The question is which of 9 crystals of four elements has a band gap of 0.9 eV within 0.2 eV. To answer it, we calculate the band gap with HSE03 in VASP, taking the candidates one by one. All crystal structures had first been relaxed with PBEsol, and the calculations were then carried out on those structures. The mean atomic mass of each candidate is known beforehand and is listed below.

| candidate | mean atomic mass (u) |
|---|---|
| Pb5TeSe2S2 (R-3m) | 139 |
| MgSnPbSe3 (P3m1) | 98 |
| YScSi2O7 (C2/c) | 27 |
| Al2Ga2AsP3 (Amm2) | 45 |
| ScAlB2N4 (P3m1) | 19 |
| Zr2HfTiO8 (Pm) | 45 |
| Y2Sc2InN5 (P1) | 45 |
| HfCrAgS4 (P2/m) | 67 |
| Y2ScAlO6 (P-6m2) | 35 |

Earlier results for crystals of four elements show that those with a higher mean atomic mass mostly have a smaller band gap, and this guides our choice among the candidates.

The search opens with Pb5TeSe2S2, whose calculated band gap is 0.6 eV.

To raise the result, a candidate with a lower mean atomic mass is selected: MgSnPbSe3 (98 u), giving 0.4 eV.

Against the rule of thumb, the result for MgSnPbSe3 moved away from the target, so the mean atomic mass alone does not settle the matter. We proceed with the next step. Since the value is too low, the search turns to a lower mean atomic mass, choosing HfCrAgS4 (67 u). It gives 1.0 eV.

With this result inside the tolerance, we have found the crystal we were looking for.